Target: a minimum optical phonon frequency of 511.88 cm⁻¹ for AlN (rock salt), within 4.00 cm⁻¹. Setting varied: biaxial strain in the (111) plane. Each run is calculated with PBE+D4 in CP2K 2026.2. Calculations can be performed at -1.6, -0.8, +0.8 and +1.6 % only.

The first run, at −0.8 %, gives 494.88 cm⁻¹. With one result too low and no direction known, the next run goes to −1.6 %. It gives 511.72 cm⁻¹. The result matches the target 511.88 cm⁻¹ within the tolerance, so no further runs are needed.